The maximum zone-centre phonon frequency without LO shift of Li2O (antifluorite) as a function of biaxial strain in the (111) plane

The aim is to find the biaxial strain in the (111) plane that brings the maximum zone-centre phonon frequency without LO shift of Li2O (antifluorite) to 538.60 cm⁻¹ within 1.00 cm⁻¹, using PBEsol calculations performed in VASP. The available runs are restricted to the settings -1.2, 0, +1.2 and +2.4 %.

The search starts at +2.4 %, where the result is 525.77 cm⁻¹. Because the initial run was made at the extreme setting and its value was too low, the search could continue in one direction only. At +1.2 % the value is 531.78 cm⁻¹. A linear estimate from the last two runs places the target near -0.2 %. The closest setting available, 0 %, yields 538.68 cm⁻¹. The result agrees with the target of 538.60 cm⁻¹ within the tolerance, so no further run is needed.